Among 14 crystals of space group P4/mmm that contain nitrogen, a crystal with a Fermi velocity of 5.31 ×10⁵ m/s (tolerance 0.20 ×10⁵ m/s) is sought. Candidates are calculated one after the other with PBE using SIESTA.

Values of the volume per atom are available for all candidates from earlier calculations. They are set out in the following table.

\begin{tabular}{lr}
\hline
candidate & volume per atom (Å³) \\
\hline
ZrTaCN & 11.81 \\
TaNbCN & 11.03 \\
NbMoCN & 10.71 \\
TiMoN2 & 9.95 \\
TaCrN2 & 10.07 \\
TiNbCN & 10.53 \\
HfNbCN & 11.65 \\
Sc2CN & 12.17 \\
ZrGeN2 & 12.38 \\
FeNiN & 9.81 \\
TiTaCN & 10.47 \\
Zr2CN & 12.65 \\
TaRuCN & 10.57 \\
Hf2CN & 12.19 \\
\hline
\end{tabular}

The choice is guided by earlier results for crystals of space group P4/mmm that contain nitrogen, in which the Fermi velocity is mostly higher where the volume per atom is larger. For ZrTaCN, the first candidate, a Fermi velocity of 8.83 ×10⁵ m/s is calculated. The value exceeds the target. Next, TaCrN2 is chosen for its smaller volume per atom (10.07 Å³), and 5.95 ×10⁵ m/s is obtained. As the value lies above the target, FeNiN is selected, having a smaller volume per atom of 9.81 Å³. It gives 2.65 ×10⁵ m/s. A straight line through the last two results puts the target at a volume per atom of about 10.02 Å³. Of the remaining candidates, TiMoN2 comes nearest (9.95 Å³) and gives 5.18 ×10⁵ m/s. The target, 5.31 ×10⁵ m/s, is met by this crystal, which is therefore the one sought.